For KLaHf2O6 (P4/mmm), the pressure is varied until the maximum zone-centre phonon frequency without LO shift is within 2 cm⁻¹ of 806 cm⁻¹. The runs use PBEsol in VASP. No runs can be made at settings other than 0, 1.5, 3 and 6 GPa.

The first run, at 0 GPa, gives 785 cm⁻¹.
Starting from an extreme setting gave a value that is too low. That leaves settings on one side only, and the next run, with 3 GPa, gives 805 cm⁻¹.
This meets the target within the tolerance. The search ends after two runs.